### A search for a wanted density among crystals of space group C2/m that contain boron

Which of 16 crystals of space group C2/m that contain boron has a density of 11.325 g/cm³, within 0.200 g/cm³? Calculations in UPET 0.3.1 with PET-OMat-S answer this, one candidate after another.

The mean atomic mass of all candidates is already available. It is listed below.

```
candidate    mean atomic mass (u)
FeWB8                          33
Ni2BC                          35
FeNi2B3                        34
Hf6TaB7                        95
VCrB2                          31
Sc3BN4                         25
Mg2MnB6                        19
ScBN2                          21
CrMoB8                         23
Ti2Ta4NbVB8                    66
FeCuB8                         21
ZnFeB8                         21
CrCoB8                         20
MnCuB8                         20
CrNiB8                         20
FeNiB8                         20
```

Within crystals of space group C2/m that contain boron, crystals with a higher mean atomic mass mostly show a higher density. This comes from earlier results. It guides which candidate we try. The first crystal tried is Sc3BN4. The result is 4.027 g/cm³. This is below the target. A higher mean atomic mass should help. Hf6TaB7 has a mean atomic mass of 95 u, and its result is 11.434 g/cm³. This value is close enough to 11.325 g/cm³. The search is complete after two runs.